**The density of TiTaO4 (P-4m2) as a function of pressure, with a search for a target value**

Here I determine, with PET-OMat-S calculations in UPET, the pressure at which TiTaO4 (P-4m2) has a density of 8.28 g/cm³ within 0.03 g/cm³. Only the settings 0, 4, 8, 12 and 16 GPa can be calculated here.

Starting at 4 GPa, I get 7.95 g/cm³.

So far the result is too low, and pressure raises the density. I therefore tried 12 GPa next and got 8.27 g/cm³.

This result is within the tolerance, which ends the search after two runs.